The search concerns 10 crystals of space group Imm2 that contain sulfur, of which one with a formation energy of -0.69 eV/atom (within 0.02 eV/atom) is wanted. Each formation energy is calculated separately with PET-OMAD-S in UPET 0.3.1.

The candidates are listed below together with their volume per atom, taken from earlier calculations.

\begin{tabular}{lr}
\hline
candidate & volume per atom (Å³) \\
\hline
Ti2SeS & 15.40 \\
Na2BiSbSeS3 & 23.07 \\
Zn5TeSe2S2 & 22.10 \\
Hg3TeSeS & 29.46 \\
Mg4Te2SeS & 22.44 \\
MgAl2In2CdS8 & 20.70 \\
Zn3TeSeS & 23.04 \\
Zn3Se2S & 21.26 \\
ZnCd2S3 & 22.75 \\
Cd3TeSeS & 28.84 \\
\hline
\end{tabular}

The choice is guided by earlier results for crystals of space group Imm2 that contain sulfur, in which those with a larger volume per atom mostly have a higher formation energy. For Hg3TeSeS, taken first, the formation energy is found to be -0.16 eV/atom. Too high a value is obtained, so the search moves to a smaller volume per atom. For Na2BiSbSeS3, with 23.07 Å³, the result is -0.68 eV/atom. This crystal is therefore the one sought, and the search is ended.